For LaYGeI2 (single layer), the film height should come to 7.38 Å, within 0.01 Å. Calculations with PBE in VASP determine the biaxial strain in its plane needed. Calculations are available only at the following settings: -1.5, -0.75, 0, +0.75 and +1.5 %.

At +1.5 %, the result is 7.21 Å.

The opening run took the outermost setting and fell short of the target. This leaves a single direction open. Moving to +0.75 % gives 7.26 Å.

Drawing a straight line through the last two results puts the target near −1.05 %. At the nearest setting, −0.75 %, the result is 7.36 Å.

The direction was right, the step too small. A run at −1.5 %, further on, gives 7.41 Å.

No setting meets the tolerance. The target of 7.38 Å lies between the results for the neighbouring settings −1.5 % and −0.75 %, but neither is close enough. The nearer one is −0.75 %, with 7.36 Å. A straight line between the two results reaches the target at about −1.05 %.